# Search among crystals of space group R3m for a target band gap

Of 11 crystals of space group R3m, which reaches a band gap of 1.3 eV, within 0.1 eV? Calculations with LDA in ABINIT answer this, one candidate at a time.

The formation energy of each candidate, known from earlier calculations, is listed below.

```
candidate  formation energy (eV/atom)
AlInAs2                         -0.32
KNbO3                           -2.90
Si3SnO8                         -2.64
Al2PN                           -0.83
K2TaNbO6                        -2.99
Al2O3                           -3.36
Al2CuAg                         -0.04
CaSnO3                          -2.43
WS2                             -1.03
Al2NiCu                         -0.11
MgZnTe2                         -0.60
```

Within crystals of space group R3m, earlier results show formation energy and band gap mostly moving in opposite directions, a higher formation energy with a smaller band gap. This guides the search. The search starts with Al2O3, which gives 4.3 eV. The value lies above the target, so MgZnTe2 is chosen for its higher formation energy, -0.60 eV/atom. It yields 1.3 eV. Result for MgZnTe2: 1.3 eV. This meets the target of 1.3 eV.